Aim: find the shear strain between [001] and [010] at which NaLiAl2O4 (C2/m) has a minimum direct gap of 6.476 eV, within 0.005 eV. The runs use r2SCAN in VASP. Before these calculations, all structures were relaxed with PBEsol. We can run at 0, +1.2, +2.4 and +3.6 % and at no other settings.

The first run, at 0 %, gives 6.568 eV.

As the opening run used the end-most setting and the result was too high, the search can only go one way from here. +1.2 % gave 6.547 eV.

The change was in the right direction but too small, so +2.4 %, further along, is tried next. It gives 6.513 eV.

Drawing a straight line through the last two points puts the target near +3.7 %. We run the nearest available setting, +3.6 %, and get 6.474 eV.

That is within the tolerance of the target, so the search stops here after four runs.